Finding the share of P replaced by Sb that gives AlInAsP (P3m1) a target longitudinal speed of sound

The target here is a longitudinal speed of sound of 4.488 km/s for AlInAsP (P3m1), accepted within 0.050 km/s. Runs at different values of the share of P replaced by Sb are calculated with SevenNet-0 in SevenNet 0.13.0 until one meets it. Only the settings 0, 33.3, 66.7 and 100 % can be computed.

The first run, at 0 %, gives 4.924 km/s. Because the first run was made at an extreme setting and came out too high, every remaining choice lies on one side of it. The workflow therefore moves to 33.3 %, and this run returns 4.488 km/s. The search is complete after two runs, because this value is within the tolerance.